This search looks for the pressure that brings the density of MnI2 (CdI2 type) to 5.937 g/cm³. A deviation of up to 0.060 g/cm³ is accepted. All runs use LDA in CP2K. Runs were possible only at the settings 0, 2, 4, 6 and 8 GPa.

The first run, at 4 GPa, gives 6.185 g/cm³. The value obtained so far is too high. Since pressure raises the density, the search moves to 0 GPa. This run gives 5.497 g/cm³. A straight line through the last two runs reaches the target at about 2.6 GPa. The nearest available setting is 2 GPa. It gives 5.901 g/cm³. The tolerance is met, and the search stops after three runs.